Calculations with PBE in SIESTA were used to find the biaxial strain in the (001) plane at which Ba2NbFeO6 (P4/mmm) attains a maximum atomic spin moment of 3.528 μB, within 0.004 μB. Before the present calculations, all structures had been relaxed using PBEsol. No settings other than -0.75, 0, +0.75 and +1.5 % can be used in the calculations.

The search was begun at +1.5 %, where 3.545 μB was obtained. With the first run placed at the end of the range and its value found to be too high, the settings on one side were excluded. The calculation at 0 % followed and gave 3.506 μB.

By a linear estimate, the target is reached at about +0.85 %. The run at the nearest setting, +0.75 %, yielded 3.530 μB. The target of 3.528 μB was thus met within the tolerance, and no further runs were made.

The runs described above are listed in the following table in the order in which they were performed.

\begin{tabular}{lr}
\hline
strain (\%) & max. spin moment of an atom (μB) \\
\hline
1.5 & 3.545 \\
0 & 3.506 \\
0.75 & 3.530 \\
\hline
\end{tabular}